A maximum zone-centre phonon frequency without LO shift of 207.69 cm⁻¹, within 5.00 cm⁻¹, is the target for a search among 12 crystals of space group P4/mmm that contain gold. The calculations use PET-OMAD-S in UPET, one candidate after another. For each candidate, the mean atomic mass is already available:

| candidate | mean atomic mass (u) |
|---|---|
| InAg6Au | 119.88 |
| Cu2AgAu | 107.98 |
| InAu2Bi3 | 189.28 |
| MgZnAu6 | 158.94 |
| TaAu | 188.96 |
| AgAu | 152.42 |
| Cs2AuPCl6 | 70.65 |
| MgAuPd6 | 107.47 |
| Cs2InAuI6 | 133.90 |
| CaHfAu2Sn4 | 135.92 |
| SrAuO2 | 79.15 |
| ZnNiAu2 | 129.50 |

For crystals of space group P4/mmm that contain gold, earlier results link a higher mean atomic mass to a lower maximum zone-centre phonon frequency without LO shift in most cases. The choice of the next candidate follows this trend.

The search starts with ZnNiAu2, which gives 200.60 cm⁻¹. The result is too low. A crystal with a lower mean atomic mass follows, InAg6Au at 119.88 u, and gives 163.83 cm⁻¹. For InAg6Au, the result moved the wrong way. The mean atomic mass is therefore not the only guide. To raise the result, a crystal with a lower mean atomic mass is taken: MgAuPd6 (107.47 u). Its result is 263.81 cm⁻¹. Drawing a straight line through the last two results gives a mean atomic mass of about 114.44 u. Cu2AgAu, with 107.98 u, lies nearest and yields 207.17 cm⁻¹. This crystal meets the target of 207.69 cm⁻¹ within the tolerance and is the one that was looked for.